Calculations with r2SCAN+D3(BJ), run in GPAW, are used here to find the biaxial strain in the (0001) plane that brings the minimum direct gap of Al2CS (R3m) to 2.029 eV within 0.009 eV. These values rest on structures that had already been relaxed with a different method, PBE. The search is confined to -3.6, -2.4, -1.2 and 0 %, as these are the only settings at which runs can be made.

The first run, at 0 %, gives 2.207 eV. With the first run at a limit of the range and its value too high, the remaining candidates all lie on one side. Trying −2.4 % next gives 2.103 eV. By a linear estimate from the last two runs, the target lies near −4.1 %. The run at −3.6 %, the nearest setting available, gives 2.031 eV. This lands close enough to the target of 2.029 eV, and the search stops there.

For reference, the following table collects each run from the account above, in the order it was done.

| strain (%) | minimum direct gap (eV) |
|---|---|
| 0 | 2.207 |
| −2.4 | 2.103 |
| −3.6 | 2.031 |